### The density of Si7Sn9 (Cm) as a function of the biaxial strain in the (001) plane

The question is at which biaxial strain in the (001) plane the density of Si7Sn9 (Cm) reaches 4.492 g/cm³, to within 0.009 g/cm³. Calculations with VASP 6.6.1 at the r2SCAN level are used to answer it. Calculations are, however, available only at 0, +1.2, +2.4 and +3.6 %, so the answer must be drawn from these settings alone.

At 0 %, the calculation yields 4.664 g/cm³.

It is known that stretching a crystal usually lowers its density. As the result obtained so far is too high, the search moves accordingly to +2.4 %, where the value is 4.545 g/cm³.

On a linear estimate, the target should be met at approximately +3.5 %. The closest setting on offer is +3.6 %, and there the result is 4.488 g/cm³.

The target of 4.492 g/cm³ is thereby met to within the tolerance, and the search stops here.